## A screen of crystals of space group R3m that contain arsenic by volume per atom

Which of 9 crystals of space group R3m that contain arsenic has a volume per atom of 25.749 Å³, within 0.500 Å³? The volume per atom is calculated with PBE+D4 in CP2K 2026.2, one candidate at a time.

The following table gives the known mean atomic mass of every candidate.

\begin{tabular}{lr}
\hline
candidate & mean atomic mass (u) \\
\hline
As2Te2O & 84 \\
GaBAs2 & 58 \\
SrAg4SbAs & 102 \\
Al2AsP & 40 \\
B4SbAsP2 & 38 \\
Al2SbAs & 63 \\
Al2B2AsN3 & 24 \\
AlGaSbAs & 73 \\
In4SbAsP2 & 90 \\
\hline
\end{tabular}

To choose among the candidates, we use what earlier results for crystals of space group R3m that contain arsenic show: a higher mean atomic mass mostly comes with a larger volume per atom.

For In4SbAsP2, the first candidate, the calculated volume per atom is 28.756 Å³. The value is too high. A lower mean atomic mass should help, so AlGaSbAs (73 u) is next. Its result is 26.064 Å³. This crystal is the one that was looked for, so the search ends here.